This section searches 17 crystals that contain palladium for a mean nearest-neighbour distance of 1.9746 Å, with a tolerance of 0.0400 Å. The mean nearest-neighbour distance is calculated for each candidate in turn, with PET-OMat-S in UPET 0.3.1.

The table below gives the mean atomic mass of every candidate, which is known in advance.

```
candidate,mean atomic mass (u)
HfPd2 (I4/mmm),130.44
Pd3Ge2 (P-6m2),92.90
PdPt3Si4 (Pm),100.50
CoPdB2 (P2_1/m),46.74
NiPdSi2 (P2_1/m),55.32
ZrPd (CsCl type),98.82
Fe2Ni2PdIr3 (Pmm2),114.02
NaLiMg2Pd2H6 (P-3m1),24.79
Fe2CoPd (R3m),69.26
ZrTiPdSi3 (Amm2),54.96
Fe2CoNiPd2 (Amm2),73.69
PdSb2 (Pa-3),116.65
CoPdSi2Ge2 (R-3m),61.13
Na4PdPt (R-3m),65.58
In4Ni6AgPd (Pmm2),85.48
In4AuPd (P4/mmm),127.11
PdBiSb (P-1),145.72
```

In earlier results for crystals that contain palladium, mean atomic mass and mean nearest-neighbour distance have mostly risen together, a higher mean atomic mass going with a larger mean nearest-neighbour distance. This helps decide which candidate to try.

Starting with ZrTiPdSi3, the mean nearest-neighbour distance comes out at 2.6240 Å. The result is above the target. The next candidate, NaLiMg2Pd2H6, has a lower mean atomic mass of 24.79 u and gives 1.8689 Å. To bring the value up, a crystal with a higher mean atomic mass is chosen: CoPdB2, at 46.74 u. It gives 1.9852 Å. Since the value is within the tolerance, this crystal is the answer, and no further crystals need to be checked.